## Al2O3 (R-3c) and its lattice parameter a: a scan of share of Al replaced by Y

At which share of Al replaced by Y does the lattice parameter a of Al2O3 (R-3c) come to 5.5353 Å, within 0.0500 Å? Calculations with r2SCAN+D3(BJ)-ATM, run in the unnamed code, are used to find out. Results can only be obtained for 0, 25, 50, 75 and 100 %.

At 50 %, the first calculation gives 5.2500 Å. The result falls short of the target, and a second point is needed to see which way to go. At 75 % the value is 5.5321 Å. The result is within the tolerance, and no further runs are needed.